# Matching a target mean nearest-neighbour distance of Mn3Co3Sn2 (P4mm) through adjustment of the strain along [100] under uniaxial stress

The aim is to determine the strain along [100] under uniaxial stress at which the mean nearest-neighbour distance of Mn3Co3Sn2 (P4mm) reaches 2.5860 Å to within 0.0006 Å. The question is addressed through calculations with SevenNet-l3i5 in SevenNet. Runs were possible at 0, +0.75, +1.5 and +2.25 % only, and the discussion below is confined to these settings.

As a starting point, the calculation at 0 % gives 2.5451 Å. At +0.75 %, the calculation gives 2.5773 Å. This setting was selected because the preceding value was too low and because stretching a crystal usually moves its atoms apart. The previous step brought the value closer to the target without reaching it. Continuing in the same direction, a run at +1.5 % yields 2.5858 Å. With this result, the target of 2.5860 Å is met within the tolerance, and the search concludes after three runs.